To find the biaxial strain in the (0001) plane that gives Ag (P6_3/mmc) a volume per atom of 17.52 Å³ (within 0.04 Å³), I ran SIESTA with vdW-DF-cx at several settings. The calculations can only be done at -1.2, 0, +1.2 and +2.4 %, so those are the values to pick from.

First I tried 0 %. The result was 17.01 Å³. We are too low at this point. It is known that stretching a crystal usually gives it more volume. That points to +2.4 %, which gives 17.52 Å³. This lies within the tolerance of the target. The search took two runs.